**Finding the biaxial strain in the (001) plane that gives SnO2 (rutile) a prescribed volume per atom**

The volume per atom of SnO2 (rutile) is to be brought to 11.715 Å³, with a tolerance of 0.020 Å³, by varying the biaxial strain in the (001) plane. All values are obtained from PET-MAD-S 1.6 calculations in UPET. It is assumed that runs are possible at -2.4, -1.6, -0.8 and 0 % and at no other settings.

First, the calculation is carried out at 0 %. The result is 12.083 Å³.

The next setting is fixed by the observation that stretching a crystal usually gives it more volume. As the present value is too high, the run is made at -1.6 %. It gives 11.836 Å³.

A straight-line estimate from the last two runs gives approximately -2.38 %. The nearest possible setting, -2.4 %, is taken, and a value of 11.718 Å³ results.

The result agrees with the target within the tolerance, so the search is stopped after three runs.